# Search among crystals that contain tin for a crystal with a given formation energy

Calculations with SevenNet-0 in SevenNet were run on one candidate at a time to find which of 9 crystals that contain tin had a formation energy of −2.69 eV/atom, within 0.10 eV/atom. Earlier calculations had already given mean nearest-neighbour distance for every candidate. These values are listed below.

```
candidate	mean nearest-neighbour distance (Å)
GeSnPb6C6 (R3m)	2.330
CoNi2Sn6 (I4/mmm)	2.698
Sr2ZrSnO6 (Fm-3m)	2.241
SrCaTiSnO6 (I-4)	2.096
NiAg2Sn (Pm)	2.668
Sr2SnPbO6 (I4/m)	2.206
SiGeSnO6 (P2)	1.700
Ge5Sn3 (R3)	2.603
SnPbTeO2 (I4mm)	2.472
```

The choice was guided by earlier results for crystals that contain tin: in most of them, a larger mean nearest-neighbour distance came with a higher formation energy.

Starting with Ge5Sn3, the result was 0.12 eV/atom. Being too high, the value called for a crystal with a smaller mean nearest-neighbour distance. SrCaTiSnO6, at 2.096 Å, was chosen and gave −2.70 eV/atom. This crystal was accepted as the one sought, which ended the search.